The aim here is to find the biaxial strain in the (100) plane at which MgZn3O4 (Cm) has an in-plane stress of −2.35 GPa, to within 0.40 GPa, using rigid-ion Morse in LAMMPS. We can run calculations at -2.4, -1.2, +1.2 and +2.4 %, and at no other settings.

We start at +2.4 %, which gives 2.73 GPa.

It is well established that more stretching needs more tensile stress. With the current value too high, the sensible next choice is +1.2 %, and it yields 1.80 GPa.

Going the right way, but not yet far enough, we take the next run at −1.2 % and obtain −2.22 GPa.

This is close enough to the target of −2.35 GPa, within the tolerance, and the search ends after three runs.